The mean nearest-neighbour distance of crystals that contain yttrium and the search for a target value

This section asks which of 12 crystals that contain yttrium reaches a mean nearest-neighbour distance of 2.1909 Å, to within 0.0400 Å. Candidates are calculated one by one with PET-OMAD-S in UPET 0.3.1. For all candidates, the mean atomic mass is known in advance. It is listed in the following table.

| candidate | structure | mean atomic mass (u) |
|---|---|---|
| YSc3AlN5 | Cm | 32 |
| YAuSn | P6_3mc | 135 |
| YNbO4 | C2/c | 41 |
| YScInN3 | Cmcm | 48 |
| Y5Sb3 | P6_3/mcm | 101 |
| LiYAgP2 | Pmmm | 53 |
| NaYS2 | R-3m | 44 |
| Y2BiO2 | I4/mmm | 84 |
| YScInN3 | Imm2 | 48 |
| YScN2 | P3m1 | 40 |
| YAlGa2N4 | Pm | 39 |
| YAu2Sn | Heusler | 150 |

Earlier results for crystals that contain yttrium point to a relation between mean atomic mass and mean nearest-neighbour distance. A higher mean atomic mass mostly comes with a larger mean nearest-neighbour distance. The search is guided by this relation. YAuSn is calculated first. The result is 2.8405 Å. Since the result lies above the target, a crystal with a lower mean atomic mass is taken next: LiYAgP2, at 53 u, which gives 2.5236 Å. The result is above the target. The next candidate, YSc3AlN5, has a lower mean atomic mass of 32 u and gives 2.1630 Å. The target was 2.1909 Å, and this result lies within the tolerance. This crystal is therefore the one that was sought.